Finding the pressure that gives SiGe2SnO8 (P3) its wanted density

At which pressure does the density of SiGe2SnO8 (P3) reach 3.445 g/cm³, within 0.040 g/cm³? Calculations with PBE in VASP answer this. Only the settings 0, 5, 10 and 15 GPa are available for a run, and the search stays within them.

The search begins at 0 GPa, which gives 3.072 g/cm³. So far the value is too low. We know that pressure raises the density. This points to 10 GPa as the next setting, and it yields 3.672 g/cm³.

A linear estimate gives about 6.2 GPa. Since 5 GPa is the nearest available setting, we run it and get 3.433 g/cm³. That is close enough to the target of 3.445 g/cm³, and the search ends here.